Crystals that contain indium: which one has the wanted formation energy

The target is a formation energy of -2.0577 eV/atom, with a tolerance of 0.0800 eV/atom. There are 14 crystals that contain indium to choose from. Each formation energy comes from an LDA calculation in SIESTA. Earlier calculations give the volume per atom for every candidate. They are listed here.

| candidate | volume per atom (Å³) |
|---|---|
| Ga2InP3 (P3m1) | 21.53 |
| Zn2Ga3InO8 (R-3m) | 10.71 |
| GaInTe2 (R3m) | 31.56 |
| AlIn5N6 (P-4m2) | 14.40 |
| Sc2InN3 (P2_1/m) | 11.41 |
| In2Ni3Ag3Sb2 (Pmm2) | 18.35 |
| In4TeSe2S (P3m1) | 28.74 |
| GaInO3 (R32) | 11.02 |
| In2AgBi2 (I4mm) | 25.05 |
| InAu2Pd (P4/mmm) | 16.71 |
| In3AgAs2Se2 (P-4m2) | 27.46 |
| AlInP2 (Pmc2_1) | 22.50 |
| InAlN2 (P3m1) | 12.68 |
| Y2ScInN4 (P2/m) | 12.87 |

The choice of candidate relies on earlier results for crystals that contain indium. In those results, the formation energy is mostly higher where the volume per atom is larger.

Candidate one is GaInTe2. Its calculated formation energy is -0.2800 eV/atom. The value is too high. The next crystal, AlIn5N6, has a smaller volume per atom of 14.40 Å³. The result is -0.5768 eV/atom. This is too high. So a crystal with a smaller volume per atom is next: GaInO3, with 11.02 Å³. It gives -2.0327 eV/atom. This matches the target of -2.0577 eV/atom within the tolerance. The search ends with this crystal.